**Searching among crystals that contain aluminium for a given Debye temperature**

This section searches 10 crystals that contain aluminium for a Debye temperature of 314 K, with a tolerance of 20 K. The Debye temperature is calculated for each candidate in turn, with PET-MAD-S 1.6 in UPET 0.3.1. The following values of volume per atom come from earlier calculations on the candidates.

```
candidate	volume per atom (Å³)
Sc5AlN6 (P31m)	12.79
NbAlRu2 (Heusler)	14.60
AlInSbAs (Pmm2)	28.69
Sc3AlInN5 (P2/m)	10.96
AlGa4In2AuSb8 (Cm)	30.48
Al5InN6 (P4/mmm)	9.16
AlCu2Ru (P-3m1)	12.89
Al3GaInSb5 (R3m)	30.46
GaAlAs2 (P-4m2)	22.88
Al7As6P (R3m)	22.56
```

In earlier results for crystals that contain aluminium, volume per atom and Debye temperature have mostly moved in opposite directions, a larger volume per atom going with a lower Debye temperature. This helps decide which candidate to try.

First, NbAlRu2 is calculated. Its Debye temperature is 477 K.

Too high, so Al7As6P is tried next, with a larger volume per atom of 22.56 Å³. Its result is 397 K.

The result is above the target. The next candidate, GaAlAs2, has a larger volume per atom of 22.88 Å³ and gives 348 K.

To bring the value down, a crystal with a larger volume per atom is chosen: AlInSbAs, at 28.69 Å³. It gives 251 K.

The search ended without a match. Judging by the results so far and the rule that guided the search, the wanted crystal should have a volume per atom between 22.88 Å³ and 28.69 Å³, but none of the untried candidates falls in that range. The closest result was that of GaAlAs2, at 348 K.